**Finding the biaxial strain in the (001) plane that gives ZrHfSi2O8 (I-4m2) a target strain normal to the plane**

Using LDA as run in the unnamed code, calculations are performed for ZrHfSi2O8 (I-4m2) at several values of the biaxial strain in the (001) plane until its strain normal to the plane lies within 0.20 % of -0.89 %. It should be kept in mind that the runs are restricted to the settings -3, -1.5, +1.5 and +3 %.

Starting at -1.5 %, the calculation returns 1.02 %.

So far the value is too high. Since a crystal that is stretched in a plane usually gets thinner across it, the next setting should lie on the side that corrects this, and +3 % was chosen. It gave -1.66 %.

A linear estimate from the last two points puts the target at roughly +1.7 %. The next run is therefore made at +1.5 %, the nearest available setting, and gives -0.89 %.

With this result the target of -0.89 % is met within the tolerance, and the search ends.